The question here is at which biaxial strain in its plane the density of states near the Fermi level of ReMoSe4 (single layer) reaches 0.56 states/eV per atom, within 0.01 states/eV per atom. We answer it with PBEsol calculations in VASP 6.6.1. Runs can be done at 0, +1, +2 and +3 %, but not at any setting in between or beyond.

We start at 0 % and get 0.42 states/eV per atom. The value from the first run, taken at one end of the settings, is too low. Settings on one side are all that is left to try. Next comes +1 %, giving 0.46 states/eV per atom.

Drawing a straight line through the last two points puts the target near +3.5 %, so we run at +3 %, the closest setting available, and get 0.56 states/eV per atom. This lies within the tolerance, and we stop here after three runs.